## Which of the crystals of three elements has the wanted band gap

The aim is to find, among 13 crystals of three elements, one with a band gap of 2.76 eV, within 0.20 eV. Candidates are calculated one at a time with mTASK in VASP 6.6.1. Structures used here come from an earlier relaxation with HSE06+D3.

Known values of mean atomic mass for all candidates are as follows.

```
candidate	mean atomic mass (u)
MgH6C2 (P2_1/c)	6.0
Sb2TeSe2 (R-3m)	105.8
SiSeS (P2/m)	46.4
AgCN (P6mm)	44.6
Mo2SeS3 (Pm)	61.2
ZnH6C2 (P2_1/c)	10.6
Bi2TeSe2 (R-3m)	140.7
CuCN (P6mm)	29.9
HgH6C2 (P2_1/c)	25.6
NbBr2O (C2)	67.2
TeCO (R3m)	51.9
SeCO (R3m)	35.7
AuCN (P6mm)	74.3
```

In earlier results for crystals of three elements, crystals with a higher mean atomic mass mostly show a smaller band gap, and the candidates are chosen accordingly.

1. For the first candidate, HgH6C2, the result is 6.44 eV.
2. AuCN follows, as its mean atomic mass of 74.3 u is higher and the last result was too high. The result is 2.86 eV.

This is within the tolerance of the target, so this crystal is the one sought.